A beginner's guide to choosing among films that contain iridium by surface energy

Here we search 15 films that contain iridium for one with a surface energy of 2.479 J/m², with a tolerance of 0.060 J/m². Each step is a PET-MAD-S 1.6 calculation in UPET 0.3.1 for a single candidate.

Here is the mean nearest-neighbour distance for each candidate, as found in earlier calculations.

```
candidate      crystal structure    film  mean nearest-neighbour distance (Å)
RhIr3(100)                I4/mmm   5.7 Å                                2.627
PtIrGe2(010)              Pmn2_1  11.0 Å                                2.471
Al2CuIr(110)              P4/mmm  12.6 Å                                2.535
IrSi(001)                   Pnma  12.5 Å                                2.370
ZnIrRuSn(110)               P4mm   4.4 Å                                2.599
IrRe3(100)                I4/mmm   3.9 Å                                2.535
HfIr3(111)            Cu3Au type   4.6 Å                                2.667
PtIr3(0001)             P6_3/mmc   4.5 Å                                2.641
Al9Ir2(001)               P2_1/c  13.1 Å                                2.496
IrRu(100)                   C2/m  17.5 Å                                2.643
PdIr(10-11)                 R-3m   7.1 Å                                2.639
IrSbS(100)                Pmn2_1   9.6 Å                                2.399
IrW(100)                    Pmma  13.3 Å                                2.672
Ir5Ru(100)                  C2/m   8.8 Å                                2.645
PtIrSiGe(100)             Pmn2_1   3.6 Å                                2.369
```

Among films that contain iridium, earlier results show that the surface energy is mostly higher when the mean nearest-neighbour distance is larger. This guides our choice of candidate.

The first candidate is PdIr(10-11), and its surface energy comes out as 2.185 J/m². To bring the value up toward the target, we try IrW(100), with a larger mean nearest-neighbour distance of 2.672 Å. The result is 2.890 J/m². A linear estimate from the last two results suggests a mean nearest-neighbour distance of about 2.653 Å. Among the crystals still left, Ir5Ru(100) is nearest, at 2.645 Å. Its result is 2.509 J/m². This is within the tolerance of the target, so this crystal is the one we were looking for.